### Searching over the pressure for a wanted Fermi velocity of LiZr2Hf (Pmm2)

Our goal is a Fermi velocity of 2.63 ×10⁵ m/s for LiZr2Hf (Pmm2), within 0.01 ×10⁵ m/s, and the setting we can change is the pressure. We find it by running PBEsol calculations in Quantum ESPRESSO 7.5. It helps to know from the start that runs are possible only at 0, 1.5, 3, 4.5 and 6 GPa and at no setting in between.

The search starts at 0 GPa, where the result is 2.46 ×10⁵ m/s. A value that is too low at an extreme setting narrows the search a good deal: only the settings on one side are left. Following this, we move on to 3 GPa. The calculation gives 2.57 ×10⁵ m/s. If we draw a straight line through the last two results, it meets the target at roughly 4.6 GPa. We take the closest available setting, 4.5 GPa, and get 2.63 ×10⁵ m/s. This is close enough to the target of 2.63 ×10⁵ m/s, so the search ends after three runs.

It helps to see all the runs side by side, so they are summarized below in the order in which they were done.

```
pressure (GPa)  mean Fermi velocity (×10⁵ m/s)
0                                         2.46
3                                         2.57
4.5                                       2.63
```